Which of the crystals that contain lead has the wanted formation energy

Here the question is which of 16 crystals that contain lead gives a formation energy of 0.51 eV/atom. A deviation of 0.10 eV/atom is allowed. The formation energy is calculated candidate by candidate, using PBEsol in Quantum ESPRESSO 7.5. The table lists the mean atomic mass of each candidate. These values are already known.

```
candidate            mean atomic mass (u)
HgPbTe2 (P-4m2)                       166
ScPb3S4 (Pm-3m)                        99
LaGaPb (P6_3/mmc)                     139
Ba2TiPbO6 (P4/mmm)                     63
ZrTiPb2O6 (P4mm)                       65
ZrHfPb2O6 (Pmm2)                       78
Ti2SiPb3O9 (P4/mmm)                    59
Nb3Pb (Pm-3n)                         121
Si3Ge3Pb2C2 (R3m)                      74
Cs2SnPbI6 (P4/mmm)                    135
Zr3HfPb4O12 (I4mm)                     74
Pb9C (I-4)                            188
Si2Pb9C5 (Pm)                         124
CdSn2Pb3Se6 (Cmmm)                    120
Cs2Pb2H3Br3 (Pmm2)                     92
Na2MgPb (P6_3/mmc)                     69
```

Earlier results cover crystals that contain lead. In them, the formation energy is mostly higher where the mean atomic mass is higher. This helps decide which candidate to try.

1. Start with Cs2SnPbI6. The calculation gives -1.15 eV/atom.
2. This lies below the target. A higher mean atomic mass should help. Pb9C is taken next, with a mean atomic mass of 188 u. The result is 0.43 eV/atom.

The search ends here. This crystal is the one sought.